This record asks which of 16 crystals that contain magnesium has a minimum direct gap of 3.7 eV, to within 0.1 eV. The minimum direct gap is calculated for one candidate at a time with mBEEF in VASP 6.6.1.

The table below gives the known mean atomic mass for every candidate.

| candidate | structure | mean atomic mass (u) |
|---|---|---|
| MgSe | zinc blende | 51.64 |
| MgSiAs2 | I-42d | 50.56 |
| MgSiAsP | I2_12_12_1 | 39.57 |
| Mg4TeSe3 | Pm-3m | 57.72 |
| MgCu2SiS4 | I-42m | 38.47 |
| MgTe | P4_2/mnm | 75.95 |
| MgCd2HgS4 | I-42m | 72.24 |
| MgPb2S3 | P-3m1 | 89.15 |
| MgSc2HfO6 | R3 | 38.87 |
| MgSe | P4_2/mnm | 51.64 |
| Sr2MgS3 | P-3m1 | 49.29 |
| Mg2Cd3Se5 | I-4m2 | 78.07 |
| Ba2MgS3 | P-3m1 | 65.86 |
| Mg4ClF7 | Pm | 22.14 |
| MgZnSe2 | P-4m2 | 61.91 |
| MgHfAl2O6 | R3 | 35.28 |

Earlier results for crystals that contain magnesium show that those with a higher mean atomic mass mostly have a smaller minimum direct gap, and this guided the choice of candidates. MgZnSe2 is calculated first and gives 2.7 eV. To bring the value up, a candidate with a lower mean atomic mass is needed. Sr2MgS3, whose mean atomic mass is 49.29 u, gives 4.0 eV. With the result too high, the next choice is MgSe (P4_2/mnm), which has a higher mean atomic mass (51.64 u). The calculation gives 3.8 eV. As this is close enough to the target of 3.7 eV, no further crystals were examined.